### Finding a crystal with a given effective hole mass among crystals that contain tin

In this example we search among 13 crystals that contain tin. The goal is an effective hole mass of 0.760 mₑ, within 0.060 mₑ. We run r2SCAN calculations in VASP 6.6.1, one candidate after another.

Before we start, let us look at what is known. Earlier calculations provide the band gap of each candidate. The table lists them.

| candidate | band gap (eV) |
|---|---|
| Mg2SiSnAs4 (I-4) | 1.6 |
| Ge2SnTe2Se (P3m1) | 0.6 |
| KSnSb (P6_3mc) | 0.5 |
| KLiSnN2 (P-4m2) | 0.9 |
| CaCdSn2O6 (R3) | 2.5 |
| TiGeSn2O8 (Cmm2) | 2.4 |
| TiSnSe4 (I-4) | 0.8 |
| Cs2SnI3Br3 (R3m) | 0.9 |
| HfSnC2 (P-4m2) | 0.9 |
| ZrSn2Pb3O9 (Pmm2) | 2.5 |
| SnPb2Te2Se (P-3m1) | 0.6 |
| ZrHf3Sn4S16 (P2/m) | 0.7 |
| ZrSnPb2O6 (Pm) | 3.0 |

Earlier work on crystals that contain tin gives us a hint. If the band gap is larger, the effective hole mass is mostly larger as well. We follow this hint when choosing. First we calculate CaCdSn2O6. The result is 2.198 mₑ. This result is too high. So we pick a crystal with a smaller band gap. We choose KSnSb, whose band gap is 0.5 eV. It gives 0.294 mₑ. The target is higher than this. We move to a crystal with a larger band gap. That is KLiSnN2, at 0.9 eV. The result is 1.777 mₑ. The value lies above the target. The next candidate should have a smaller band gap. Ge2SnTe2Se has 0.6 eV, and it gives 0.203 mₑ. By a straight line through the last two points, the target lies near 0.7 eV in band gap. ZrHf3Sn4S16 (0.7 eV) is nearest and gives 0.738 mₑ. That is a match. The crystal meets the target of 0.760 mₑ, and the search ends after five runs.